Finding the pressure that gives TiWO4 (Cmmm) a prescribed lattice parameter a

Calculations with PET-OMAD-S in UPET 0.3.1 are used to determine the pressure at which the lattice parameter a of TiWO4 (Cmmm) equals 6.643 Å, within 0.003 Å. Calculations can be carried out at the following settings only: 0, 2.5, 5 and 7.5 GPa.

A first run is made at 5 GPa, and a value of 6.602 Å is obtained. The next setting is fixed by the observation that pressure usually shortens the lattice parameters. As the present value is too low, the run is made at 2.5 GPa. It gives 6.621 Å. Drawing a straight line through the two most recent results places the target at about -0.4 GPa. The calculation is carried out at 0 GPa, the setting closest to this, giving 6.642 Å. The result agrees with the target within the tolerance, so the search is stopped after three runs.